Screening crystals of space group C2/m that contain tin by mean nearest-neighbour distance

There are 15 crystals of space group C2/m that contain tin to choose from, and the goal is a mean nearest-neighbour distance of 3.34 Å within 0.04 Å. Candidates are calculated in turn with SevenNet-l3i5 in SevenNet 0.13.0.

The following list gives the mean atomic mass of each candidate, known in advance.

```
candidate,mean atomic mass (u)
MgSnO3,38.2
SiGeSn,73.1
Sr2NbSnO6,48.3
Al4CuSnO8,29.9
CoNi2Sn2S2,68.3
Zn2CuSnO4,47.1
Na6ZnSn2,49.0
InSn,116.8
NiCuPd2Sn4,101.2
Sr2TaSnO6,57.1
HfSn3O8,55.2
Sr2TiSnO6,43.8
ZnSnO3,46.4
TiSn3Se4S4,70.7
Co2NiSn2S2,68.3
```

Among crystals of space group C2/m that contain tin, a higher mean atomic mass has mostly gone with a larger mean nearest-neighbour distance in earlier results, so the next candidate is chosen accordingly.

1. The search begins with SiGeSn, which gives 2.47 Å.
2. That is too low, so the next pick has a higher mean atomic mass: InSn, with 116.8 u. It gives 3.32 Å.

That is within the tolerance, so this crystal is the one being looked for.